Progress on adjusting biaxial strain in the (001) plane to bring the band gap of Mg2AlAgSe4 (I-42m) to a target value

At which biaxial strain in the (001) plane does Mg2AlAgSe4 (I-42m) reach a band gap of 1.900 eV, within 0.007 eV? We settle this with TPSS calculations done in VASP 6.6.1. The available settings are 0, +0.8, +1.6 and +2.4 %, and any answer must come from this list.

At 0 %, the starting point, the result is 1.942 eV. The first run already used the setting at the end of the range, and its value came out too high. Only settings on one side remain, so the next run used +0.8 %, which gave 1.897 eV. That meets the target of 1.900 eV within the tolerance, which ends the search after two runs.